The 13 crystals that contain sulfur are searched for an effective electron mass of 0.230 mₑ, within 0.010 mₑ, by calculating one candidate at a time with LDA in ABINIT 10.8.3.

Earlier calculations give the following values of minimum direct gap for the candidates:

| candidate | structure | minimum direct gap (eV) |
|---|---|---|
| CaS | rock salt | 2.84 |
| SrHfS3 | cubic perovskite | 0.87 |
| LiAgS | half-Heusler | 0.42 |
| Mg2HgS3 | P3m1 | 1.02 |
| MgSiS3 | R-3 | 1.76 |
| SrS | rock salt | 2.62 |
| Rb2S | antifluorite | 2.43 |
| Be2HgS3 | P3m1 | 1.11 |
| Zn2HgS3 | P3m1 | 0.64 |
| SiS2 | CdI2 type | 1.86 |
| SrCaS2 | R-3m | 2.69 |
| GaS | P-6m2 | 1.62 |
| Mg3ZnS4 | P3m1 | 2.64 |

In earlier results for crystals that contain sulfur, the effective electron mass is mostly larger where the minimum direct gap is larger. Candidates are chosen accordingly.

The search starts with MgSiS3, whose effective electron mass comes out as 0.471 mₑ.

Since the value is too high, the search moves to a smaller minimum direct gap: LiAgS (0.42 eV), giving 0.099 mₑ.

A straight line through the last two points calls for a minimum direct gap of about 0.89 eV. SrHfS3, whose minimum direct gap is 0.87 eV, comes nearest and gives 0.188 mₑ.

By a straight line through the last two results, the target lies at a minimum direct gap of about 1.08 eV. Be2HgS3 (1.11 eV) is nearest and yields 0.232 mₑ.

The value falls inside the tolerance, so the search stops with this crystal.